This section looks for the share of Se replaced by S at which the Young's modulus of PbSe (rock salt) comes to 72.45 GPa (to within 0.40 GPa). The calculations use PBE in VASP. Calculations can be run only at the following settings: 0, 25, 50, 75 and 100 %.

At 0 %, the starting point, the result is 66.79 GPa. With the first run already at an end of the range and its value too low, there was just one direction left to go. Moving that way to 25 % gave 68.24 GPa. A linear estimate from the last two runs puts the target at roughly 98 %. We therefore run at 100 %, the closest available setting, and obtain 74.91 GPa. The last two points, joined by a straight line, reach the target at about 72 %. The closest available setting, 75 %, gives 72.57 GPa. That is close enough to the target to count, and the search ends here.